# Selecting one of the crystals that contain manganese by net spin moment per atom

This section records a search among 11 crystals that contain manganese for one with a net spin moment per atom of 0.75 μB, within 0.04 μB. Each candidate was calculated in turn with revPBE in SIESTA 5.4.2. For the structures I relied on a prior relaxation with PBEsol.

Earlier calculations give the density of states near the Fermi level of all candidates, as listed below.

| candidate | DOS within 0.2 eV of the Fermi level (states/eV per atom) |
|---|---|
| MnNiPdGe (F-43m) | 0.5 |
| Hf2VMn4W (R-3m) | 0.6 |
| MnCoPt2B2 (Cm) | 0.7 |
| MnCoNiGe (F-43m) | 0.9 |
| MnCoNiPd (Pmm2) | 0.7 |
| Ba2Mn3As2O2 (I-4m2) | 0.3 |
| CsMn2P2 (I4/mmm) | 0.6 |
| MnWB2 (Amm2) | 0.4 |
| Mn2Fe5Ni (Amm2) | 1.5 |
| MnNiRhGe (F-43m) | 0.8 |
| MnNi2Sn (Heusler) | 0.6 |

Among crystals that contain manganese, earlier results show that those with a higher density of states near the Fermi level mostly have a larger net spin moment per atom. I used this to guide the choice.

My first calculation was for MnWB2. The result is 0.50 μB. Too low, so I looked for a higher density of states near the Fermi level and took Hf2VMn4W (0.6 states/eV per atom). The result is 0.07 μB. The rule of thumb failed for Hf2VMn4W, whose result moved away from the target. The density of states near the Fermi level is not the only factor, so I went on with the search. Since the result is too low, the next candidate has a higher density of states near the Fermi level. I chose MnCoNiGe (0.9 states/eV per atom), which gives 1.20 μB. The linear estimate from the last two results is a density of states near the Fermi level of about 0.8 states/eV per atom. Among the remaining crystals, MnNiRhGe with 0.8 states/eV per atom is nearest, and its result is 1.06 μB. Too high, so I looked for a lower density of states near the Fermi level and took MnCoPt2B2 (0.7 states/eV per atom). The result is 0.71 μB. This crystal meets the target of 0.75 μB, and I ended the search here.